# A search among films with (11-20) faces for a prescribed ionisation energy

Among 12 films with (11-20) faces, we seek one with an ionisation energy of 6.018 eV to within 0.040 eV, calculating the ionisation energy with HSE06@PBE in GPAW for one candidate at a time. Structural relaxation was carried out beforehand at the r2SCAN level. The band gap of each candidate, known from earlier calculations, is listed below.

| candidate | crystal structure | film | band gap (eV) |
|---|---|---|---|
| InAlSb2(11-20) | R3m | 4.5 Å | 1.789 |
| Mg4Se3S(11-20) | P-6m2 | 11.1 Å | 3.093 |
| MgHgTeSe(11-20) | R3m | 4.4 Å | 2.824 |
| Cs2O(11-20) | R-3m | 8.3 Å | 2.015 |
| GaInP2(11-20) | P3m1 | 10.0 Å | 2.065 |
| Zn2CdSeS2(11-20) | P3m1 | 3.9 Å | 3.452 |
| Al2InSb3(11-20) | P3m1 | 8.9 Å | 1.363 |
| CdPbSeS(11-20) | R3m | 4.0 Å | 2.505 |
| AlSb(11-20) | wurtzite | 4.4 Å | 2.145 |
| Ga3AlAs4(11-20) | P3m1 | 8.0 Å | 2.091 |
| YTlS2(11-20) | R-3m | 4.0 Å | 3.366 |
| Ge2SnTe2Se(11-20) | P3m1 | 4.2 Å | 1.354 |

Among films with (11-20) faces, previous calculations show that a larger band gap generally accompanies a higher ionisation energy. The selection is informed by this correlation. We begin with Mg4Se3S(11-20), for which the ionisation energy is 5.938 eV. The result is below the target, so YTlS2(11-20), with a larger band gap of 3.366 eV, is calculated next and gives 6.026 eV. The result agrees with 6.018 eV within the tolerance, so this crystal is the one sought.